Among 11 crystals that contain zinc, one with a band gap of 2.250 eV, within 0.090 eV, is sought. Calculations use PBE in Quantum ESPRESSO, one candidate per run. For each candidate, the formation energy is available from earlier calculations. The values are as follows.

| candidate | formation energy (eV/atom) |
|---|---|
| MgMnZnN3 (Cc) | -0.30 |
| ZnPt3 (Cu3Au type) | -0.32 |
| Zn4Bi2S (P4/mmm) | 0.19 |
| MnZnCd2S4 (Cm) | -0.65 |
| MgZnO2 (Cmmm) | -2.00 |
| Zn3CdO4 (Pm) | -1.29 |
| MgZn2CuO4 (P-42m) | -1.40 |
| Zn2TeSe (P-4m2) | -0.58 |
| MgZnGe2O4 (Pm) | -1.50 |
| La4Zn8AsP3C4 (I4mm) | -0.23 |
| Zn2Al3GaO8 (Cm) | -2.22 |

Earlier results for crystals that contain zinc show that those with a higher formation energy mostly have a smaller band gap. This guides the choice of the next candidate. The first candidate is ZnPt3, with a band gap of 0.000 eV. The value is too low. Zn2Al3GaO8, whose formation energy is lower at -2.22 eV/atom, gives 2.228 eV. That meets the target within the tolerance. This crystal is the one sought, and the search ends here.